Calculations with PBE+rVV10L in VASP, one candidate at a time, should find which of 9 crystals that contain zirconium has a minimum direct gap of 3.6 eV within 0.1 eV. We use crystal structures that PBE+D3(BJ) relaxed beforehand. We start from the mean atomic mass of each candidate, which the table gives:

```
candidate,mean atomic mass (u)
ZrHfSe2S2 (P3m1),82
ZrPtS4 (P2/m),69
ZrSeS (P3m1),67
ZrHfS4 (C2/m),66
ZrHfCl8 (P2),55
ZrSnSeS3 (P3m1),64
ZrSeS (C2/m),67
Zr2SeS3 (P3m1),60
ZrSnS4 (P-3m1),56
```

Among crystals that contain zirconium, a higher mean atomic mass mostly goes with a smaller minimum direct gap, as earlier results show. The search uses this to choose its candidates.

The search starts with ZrSnS4, whose minimum direct gap comes out as 1.5 eV.

Too low, so we pick a crystal with a lower mean atomic mass, namely ZrHfCl8 at 55 u. It yields 3.6 eV.

So the search ends here, with the crystal it looks for.